At which share of Ti replaced by Cr does the density of states near the Fermi level of TiN (rock salt) reach 0.49 states/eV per atom, within 0.02 states/eV per atom? I answer this with PBEsol calculations in the unnamed plane-wave code. Only the following settings can be used for a run: 0, 25, 50 and 75 %.

I start at 25 %, which gives 0.41 states/eV per atom. Too low so far. I need a second point to see the direction, and the run at 0 % gives 0.40 states/eV per atom. Going the other way from the last step, I run at 50 % and obtain 0.48 states/eV per atom. The search is complete after three runs, as the result falls within the tolerance.